The aim is to find, among 11 films with (100) faces, one whose electron affinity is 3.049 eV within 0.100 eV. Candidates are done one at a time, with PBE in CP2K. The geometries come from an earlier relaxation with LDA. Earlier calculations give the band gap for each candidate. They are listed below.

| candidate | crystal structure | film | band gap (eV) |
|---|---|---|---|
| Sc2SeS2(100) | I-4m2 | 3.8 Å | 1.5 |
| Ga2InAs3(100) | Imm2 | 8.1 Å | 1.0 |
| HfO2(100) | P4_2/nmc | 14.1 Å | 4.0 |
| Si2GeSn(100) | Pmma | 4.0 Å, H-capped | 1.2 |
| Ga2S3(100) | Imm2 | 12.6 Å | 1.9 |
| CaMoS2Cl(100) | I-4m2 | 7.6 Å | 0.2 |
| Zr2TeSO2(100) | P2_1 | 11.6 Å | 1.0 |
| ZrO2(100) | Pca2_1 | 10.4 Å | 3.6 |
| Cs2TiIBrCl4(100) | I4mm | 11.1 Å | 1.4 |
| HfTiO4(100) | I-4m2 | 3.9 Å | 3.8 |
| LaLuO3(100) | Pnma | 11.8 Å | 3.1 |

Earlier results on films with (100) faces give a trend. Where the band gap is larger, the electron affinity is mostly smaller. The choice of candidate follows it. The search starts with Sc2SeS2(100). The result is 4.479 eV. The result is above the target, so a crystal with a larger band gap comes next. This is ZrO2(100), with 3.6 eV. Its result is 3.646 eV. That is too high. The next candidate has a larger band gap. It is HfO2(100), at 4.0 eV, and it gives 1.874 eV. The linear estimate from the last two results is a band gap of about 3.7 eV. Among the remaining candidates, HfTiO4(100) is nearest, with 3.8 eV. The result is 3.390 eV. Nothing was found in four runs. By the search rule and the results so far, the band gap of the wanted crystal lies between 3.8 eV and 4.0 eV. No candidate left to try falls there. The closest was HfTiO4(100)'s, 3.390 eV.